Which pressure gives Ni4SiGe (P-6m2) a mean nearest-neighbour distance of 2.3156 Å, to a tolerance of 0.0010 Å? Runs with PBEsol in VASP 6.6.1 settle the question. Runs can be performed only at 0, 2.5, 5 and 7.5 GPa.

The initial run is made at 0 GPa and gives 2.3236 Å. It is known that pressure usually brings the atoms closer together. With the current value too high, the appropriate next setting is therefore 2.5 GPa, giving 2.3150 Å. This falls within the tolerance of the target, so the search ends. Exactly 2.3156 Å would correspond, on interpolation between the runs, to about 2.33 GPa.